Using optB88-vdW in SIESTA 5.4.2, we search for the thickness of a hydrogen-capped film with (110) faces that gives SiC (zinc blende) an ionisation energy of 5.296 eV, within 0.004 eV. Calculations were possible only at 6.2, 9.2, 12.3 and 15.4 Å.

The search begins at 9.2 Å, with a result of 5.330 eV.

The value is above the target. With only one run we cannot tell which direction helps, so we try 15.4 Å as well, which gives 5.297 eV. That is close enough to the target of 5.296 eV, and the search stops after two runs.